Search over share of Si replaced by Al for a target density of states near the Fermi level of CoSiGe (P4/nmm)

For CoSiGe (P4/nmm), the question was at which share of Si replaced by Al its density of states near the Fermi level would equal 0.527 states/eV per atom, within 0.010 states/eV per atom. It was answered with LAK calculations run in VASP 6.6.1. The structures used here had first been relaxed with r2SCAN. No runs were possible at settings other than 0, 25, 50, 75 and 100 %.

A first run was made at 0 %, giving 0.351 states/eV per atom.

Starting from an extreme setting gave a value that was too low. With every remaining setting on one side, 50 % was tried next, and the result was 0.531 states/eV per atom.

That value was close enough to 0.527 states/eV per atom, and the search stopped there, having taken two runs.